# Adjusting the strain along [111] under uniaxial stress to reach a target transverse strain in Co3InN (Pm-3m)

Here it is shown how the strain along [111] under uniaxial stress can be found at which the transverse strain of Co3InN (Pm-3m) equals 0.9 % to within 0.1 %. Each run is a calculation with SevenNet-l3i5 in SevenNet. For this question, the settings at which runs can be carried out are -2, -1, +1 and +2 %, and no others.

A value of 0.4 % is found in the first run, which is made at −1 %.
So far the result is too low. It is known that a crystal that is stretched in one direction usually shrinks across it. Accordingly, −2 % is tried next, and 0.9 % is obtained.
The result is close enough to the target, 0.9 %, and no further runs are needed. In total, two runs were made.